## Finding a target change in volume per atom among lead-doped crystals

This page records a search among 13 lead-doped crystals for a change in volume per atom of 4.8 %, within 0.2 %. Each candidate is calculated in turn with HSE06 in the unnamed code.

For reference, distance to the site's neighbours is listed below for all candidates, taken from calculations made earlier.

| candidate | crystal structure | defect | mean distance to neighbours (Å) |
|---|---|---|---|
| NbGaO4 | C2/m | Pb-doped, cell of 36 atoms | 2.26 |
| MgPt5P | P4/mmm | Pb-doped, cell of 28 atoms | 2.86 |
| MgO2 | Pa-3 | Pb-doped, cell of 48 atoms | 2.43 |
| Pd9Sn2Bi | P4/mmm | Pb-doped, cell of 24 atoms | 2.86 |
| PtSn2 | fluorite | Pb-doped, cell of 24 atoms | 2.89 |
| Ti2AlN | P6_3/mmc | Pb-doped, cell of 32 atoms | 2.69 |
| Ta2Si | I4/mcm | Pb-doped, cell of 24 atoms | 3.07 |
| AlPt3 | I4/mcm | Pb-doped, cell of 32 atoms | 2.85 |
| Ga2Te5 | I4/m | Pb-doped, cell of 56 atoms | 2.99 |
| Sr6TaO8 | Fm-3m | Pb-doped, cell of 30 atoms | 2.80 |
| Cu3AsS4 | Pmn2_1 | Pb-doped, cell of 32 atoms | 2.81 |
| AlAgO2 | R-3m | Pb-doped, cell of 28 atoms | 2.19 |
| ZnGeAs2 | I-42d | Pb-doped, cell of 40 atoms | 2.66 |

Earlier results for lead-doped crystals show that those with a larger distance to the site's neighbours mostly have a smaller change in volume per atom. This was used to guide the choice of candidates. The search is started with Pb-doped Pd9Sn2Bi. Its change in volume per atom is found to be 0.9 %. The result is below the target. Pb-doped MgO2, whose distance to the site's neighbours is smaller (2.43 Å), is calculated next, and 4.2 % is obtained. Following a straight line through the last two results, a distance to the site's neighbours of about 2.35 Å should fit. Pb-doped NbGaO4, with 2.26 Å, is the nearest remaining and gives 4.7 %. The target of 4.8 % is met within the tolerance, so this crystal is the one that was looked for.